For Al3GaSb3As (Cm), the biaxial strain in the (100) plane is sought at which the strain normal to the plane equals −0.57 % within a tolerance of 0.10 %. The calculations use PBEsol in VASP 6.6.1. At settings other than -2, -1, +1 and +2 %, no runs could be done.

The calculation at −1 % serves as a starting point and gives 0.56 %.
The current result is too high, and a crystal that is stretched in a plane usually gets thinner across it. This fixes the side on which the next setting is chosen. At +2 % the calculation gives −1.07 %.
Drawing a straight line through the two most recent results gives an estimate of about +1.1 %. At the nearest available setting, +1 %, the value is −0.54 %.
The deviation from the target is now within the tolerance, and the search is concluded.